Using GPAW with PW91, I went through 8 films with (0001) faces one at a time to find one with an ionisation energy of 5.81 eV, within 0.07 eV. These runs start from structures that PBE had already relaxed.

From earlier calculations, the band gap of each candidate is already known:

| candidate | crystal structure | film | band gap (eV) |
|---|---|---|---|
| SiO2(0001) | P3_121 | 11.0 Å | 3.83 |
| Si3N4(0001) | P6_3/m | 7.3 Å | 1.88 |
| Ga2O3(0001) | R-3c | 9.1 Å | 2.66 |
| Si15As2N18(0001) | – | 7 Å, As at the surface | 1.15 |
| Al2O3(0001) | R-3c | 6.6 Å | 4.89 |
| Si15Sb2N18(0001) | – | 7 Å, Sb at the surface | 1.47 |
| Si15P2N18(0001) | – | 7 Å, P at the surface | 1.47 |
| Y2O3(0001) | R-3c | 5.1 Å | 1.92 |

Among films with (0001) faces, a larger band gap has mostly gone with a higher ionisation energy in earlier results, so the search uses that as a guide.

1. Al2O3(0001) goes first and comes out at 6.91 eV.
2. Too high. Going to a smaller band gap, I picked Ga2O3(0001) (2.66 eV), which gives 6.95 eV.
3. Against the rule of thumb, Ga2O3(0001) moved away from the target. Band gap is a guide, not the whole story. As the last result was too high, the search moved to a smaller band gap and took Si15Sb2N18(0001) (1.47 eV), giving 5.26 eV.
4. The last two results, joined by a straight line, point to a band gap of about 1.86 eV. Among the candidates left, Si3N4(0001) is nearest, with 1.88 eV, and gives 5.82 eV.

This result fits, so this crystal is the answer and the search ends.